Crystals of space group P-4m2: locating a crystal with a prescribed band gap

From 12 crystals of space group P-4m2, a crystal with a band gap of 1.7 eV, within 0.1 eV, was sought. Each candidate was calculated individually with HSE06 in VASP 6.6.1. Prior to these calculations, the structures were relaxed with PBE. For all candidates, the mean atomic mass had been determined previously. The values are listed below.

| candidate | mean atomic mass (u) |
|---|---|
| SiPbC2 | 65 |
| Be2TeS | 44 |
| Mg2PbP2 | 64 |
| Si2GeSn | 62 |
| ZrGeO4 | 38 |
| ZnCdSe2 | 84 |
| Al2SbAs | 63 |
| B4Sb3As | 60 |
| Ga2In4Sb3As3 | 99 |
| In2SbP | 96 |
| Mg2SeS | 40 |
| AlSbP2 | 53 |

The choice was guided by earlier results for crystals of space group P-4m2, in which a higher mean atomic mass mostly went with a smaller band gap.

The search began with In2SbP, which gave 0.2 eV.

The value was below the target. A crystal with a lower mean atomic mass, SiPbC2 at 65 u, was calculated next and yielded 1.7 eV.

With this result, the crystal that was looked for had been found.